This search goes through 9 crystals of space group P4/mmm to find a density of states near the Fermi level of 0.24 states/eV per atom, within 0.03 states/eV per atom. We calculate the density of states near the Fermi level with r2SCAN+rVV10 in VASP for one crystal at a time. Before these calculations, the crystal structures were relaxed with r2SCAN.

Each candidate comes with a known mean atomic mass, as listed below:

```json
[
  {"candidate": "Ba2GePbO6", "mean atomic mass (u)": 65},
  {"candidate": "AlAgRe2", "mean atomic mass (u)": 127},
  {"candidate": "Ca2ZrRuO6", "mean atomic mass (u)": 37},
  {"candidate": "Nb2AgRu", "mean atomic mass (u)": 99},
  {"candidate": "Al2RhIr", "mean atomic mass (u)": 87},
  {"candidate": "GaPt6As", "mean atomic mass (u)": 164},
  {"candidate": "GaPt6Bi", "mean atomic mass (u)": 181},
  {"candidate": "GaPt6Sb", "mean atomic mass (u)": 170},
  {"candidate": "Al4CoPtRu2", "mean atomic mass (u)": 71}
]
```

Earlier results for crystals of space group P4/mmm guide the search. In these crystals, the density of states near the Fermi level is mostly higher when the mean atomic mass is higher.

The search starts with GaPt6As, whose density of states near the Fermi level comes out as 0.65 states/eV per atom.

This is too high, so the next candidate has a lower mean atomic mass: Al2RhIr, with 87 u. It gives 0.25 states/eV per atom.

This value meets the target of 0.24 states/eV per atom, so the search has found its crystal.